The aim here is to find the strain along [010] under uniaxial stress at which HfTi2SiO8 (Pm) attains a volume per atom of 10.329 Å³, to within 0.009 Å³. The answer comes from calculations with r2SCAN, run in VASP. Calculations are available only at the following settings: -1.5, 0, +1.5 and +3 %.

Starting at -1.5 % gives a value of 10.204 Å³. It is well established that stretching a crystal usually gives it more volume. As the current result was too low, the setting +1.5 % was the sensible next choice, and it returned 10.324 Å³. The value is acceptably close to 10.329 Å³, and no further runs are required.